Task: among 11 crystals that contain silicon, find one with a transverse speed of sound of 1.629 km/s, within 0.100 km/s. The transverse speed of sound is calculated one candidate at a time with PET-MAD-S 1.6 in UPET. Known from earlier calculations, the volume per atom values of the candidates are as follows.

<table>
<tr><th>candidate</th><th>structure</th><th>volume per atom (Å³)</th></tr>
<tr><td>SiSn</td><td>zinc blende</td><td>27.4</td></tr>
<tr><td>ZrTiMoSi6</td><td>P2</td><td>14.5</td></tr>
<tr><td>Si3Ge4Sn3</td><td>Cm</td><td>25.5</td></tr>
<tr><td>Mo2Si3Ge</td><td>P4mm</td><td>13.7</td></tr>
<tr><td>Be2SiSnSb3As</td><td>P1</td><td>24.7</td></tr>
<tr><td>W2Si3Ge</td><td>Amm2</td><td>13.8</td></tr>
<tr><td>Mo2Si3C5</td><td>Imm2</td><td>11.3</td></tr>
<tr><td>ZnSiBi2</td><td>P3m1</td><td>31.1</td></tr>
<tr><td>Si5CN8</td><td>I-4</td><td>8.9</td></tr>
<tr><td>SiSn3Se7S</td><td>P1</td><td>29.9</td></tr>
<tr><td>SiGeSn6</td><td>P-4m2</td><td>31.8</td></tr>
</table>

The choice rests on earlier results for crystals that contain silicon. There, the transverse speed of sound is mostly lower where the volume per atom is larger. Si3Ge4Sn3 comes first, with a transverse speed of sound of 2.694 km/s. Above target, so ZnSiBi2 is chosen for its larger volume per atom of 31.1 Å³. It yields 1.660 km/s. With this result, the crystal sought is identified.